For NbVO4 (Cmmm), the biaxial strain in the (100) plane is sought at which the mean nearest-neighbour distance comes to 1.9977 Å (within 0.0009 Å). Calculations with PBE in VASP were used for this. Runs can only be performed at the following settings: -1, -0.5, 0, +0.5 and +1 %.

The initial run was done at +0.5 % and yields 2.0030 Å. The value so far is too high. Since stretching a crystal usually moves its atoms apart, the next run uses 0 %, which gives 2.0004 Å.

A linear estimate from the last two runs puts the target at about −0.52 %. The closest setting available, −0.5 %, was used and gives 1.9961 Å. No setting was found that meets the tolerance. The target of 1.9977 Å lies between the results for the neighbouring settings −0.5 % and 0 %, but neither result falls within tolerance. The closest is −0.5 %, with 1.9961 Å. A straight line between the two results reaches the target at about −0.31 %.